The question here is which biaxial strain in the (001) plane brings the volume per atom of SiGe (zinc blende) to 21.60 Å³, within 0.03 Å³. We answer it with PET-MAD-S 1.6 calculations in UPET 0.3.1. Runs are possible at -0.75, 0, +0.75 and +1.5 %, and at no other settings.

To begin with, a run at 0 % gives 21.41 Å³. Physics gives a clear hint here, since stretching a crystal usually gives it more volume. As the value so far is too low, the next step is +0.75 %, which yields 21.59 Å³. With 21.59 Å³ at +0.75 %, the target is met after two runs.